**Status of the search among crystals of space group Pmm2 for a wanted maximum atomic spin moment**

The task is to find, among 11 crystals of space group Pmm2, a crystal whose maximum atomic spin moment is 0.9 μB to within 0.1 μB. Each candidate is calculated separately using SIESTA 5.4.2 with LDA. Before choosing, I collected the mean nearest-neighbour distance of each candidate from earlier calculations, as shown in the following table.

```
candidate   mean nearest-neighbour distance (Å)
TiTlSeO                                    2.25
KTiSeO                                     2.21
InCuSn2O6                                  2.02
MnFePdPt                                   2.63
Co3Pd                                      2.45
RbTiSeO                                    2.24
Fe2NiPt                                    2.50
FeNi                                       2.43
Ni3Pd                                      2.46
CsTiSeO                                    2.27
InCo3Au3Sn                                 2.49
```

To choose the next candidate, I relied on earlier results for crystals of space group Pmm2: in these, a larger mean nearest-neighbour distance mostly comes with a larger maximum atomic spin moment.

Starting with FeNi, I get 2.5 μB for the maximum atomic spin moment. The value is above the target. I therefore chose KTiSeO, with its smaller mean nearest-neighbour distance of 2.21 Å, and got 0.9 μB. This crystal meets the target of 0.9 μB, and I stopped the search here.